For Zn2TeSe (R3m), the strain along [0001] under uniaxial stress that brings the volume per atom to 26.65 Å³ within 0.01 Å³ was sought through calculations with CHGNet 0.3.0 in the chgnet package. The settings available for the runs are limited to -2, -1, 0, +1 and +2 %.

The search was begun at -1 %, where 26.56 Å³ was obtained. The result up to this point was too low. This, together with the fact that stretching a crystal usually gives it more volume, led to 0 % being calculated next, and 26.62 Å³ was obtained. Continuing in the same direction, a run was made at +1 %, which yielded 26.65 Å³. With this, the target was reached to within the tolerance after three runs in total.